The aim is to find the biaxial strain in the (010) plane at which the volume per atom of Sc2GaInCd2O8 (C2/m) reaches 13.20 Å³ within 0.02 Å³. Each run uses PBE in VASP 6.6.1. Only the settings -3, -2, -1 and 0 % are available for calculation.

Starting at 0 %, the result is 13.34 Å³. The last result was too high. The relevant physical fact is that stretching a crystal usually gives it more volume. Accordingly, −1 % was chosen next. This run gave 13.19 Å³. The target is met within the tolerance. The search ends with this run.